For Al3AsP2 (C222), we vary the biaxial strain in the (001) plane until the minimum direct gap matches 1.246 eV within 0.020 eV. All runs use PBEsol in VASP. The available settings are limited to 0, +0.8, +1.6 and +2.4 %.

Our starting point is +0.8 %, with a result of 1.294 eV. The result lies above the target, so we probe +2.4 % to see which way the value moves. This run gives 1.128 eV.

A straight line through the last two runs reaches the target at about +1.26 %. The nearest available setting is +1.6 %, which gives 1.210 eV. No setting meets the tolerance. The target of 1.246 eV lies between the results for +0.8 % and +1.6 %, which are neighbouring settings, but neither result falls within the tolerance. The closer of the two is +1.6 %, with 1.210 eV. A linear interpolation between the two results reaches the target at about +1.26 %.